## Search for the strain along [111] under uniaxial stress that gives Hg4Te3Se (P-43m) the wanted maximum zone-centre phonon frequency without LO shift

Calculations with PBE+D3 (SIESTA) were used to establish which strain along [111] under uniaxial stress brings the maximum zone-centre phonon frequency without LO shift of Hg4Te3Se (P-43m) to 169.45 cm⁻¹, with a tolerance of 0.80 cm⁻¹. Only the settings -3.6, -2.4, -1.2 and 0 % were accessible in the calculations.

The first run, at 0 %, gives 157.73 cm⁻¹. At the outermost setting the value already fell short of the target, which leaves settings on one side only. Of these, -2.4 % is run next, with a result of 169.91 cm⁻¹.

This lies within the tolerance, so the search ends here. An interpolation between the runs places the exact value of 169.45 cm⁻¹ at roughly -2.31 %.